Here the task is to find, among 13 crystals that contain molybdenum, a crystal whose shear modulus is 64.65 GPa, with a tolerance of 7.00 GPa. Each candidate is calculated separately with PET-OMat-S, running UPET.

For each candidate the formation energy is already available from earlier calculations. I list them here.

| candidate | structure | formation energy (eV/atom) |
|---|---|---|
| Rb4MoSeS3 | R3m | -0.865 |
| CrMoBi4 | P2 | 0.428 |
| Hf3Nb2Mo3N8 | Pm | -0.934 |
| Zr3Hf2MoN6 | Cm | -1.519 |
| Ru2MoSi6 | Immm | -0.324 |
| NbMoN2 | P4/mmm | -0.515 |
| CoMoSiGe | Pmm2 | -0.105 |
| NbMo3N4 | P2/m | -0.598 |
| Mo2AsP | Pmc2_1 | -0.391 |
| GaMo4Te8 | F-43m | -0.280 |
| MoB2 | P6_3/mmc | -0.439 |
| Ti2AlMo | P4/mmm | -0.342 |
| Ta2NbWMo2 | Cmm2 | -0.071 |

Earlier results tell me that, for crystals that contain molybdenum, the shear modulus mostly goes down when the formation energy goes up. This guides which candidate I try next.

Starting with MoB2, I get 216.26 GPa.

Since the value lies above the target, I choose a crystal with a higher formation energy. This is CrMoBi4 (0.428 eV/atom), which gives 21.94 GPa.

The result is too low. The next candidate should have a lower formation energy, so I take Ta2NbWMo2, with -0.071 eV/atom, and obtain 62.98 GPa.

This is near enough to 64.65 GPa, and I take this crystal as the one sought.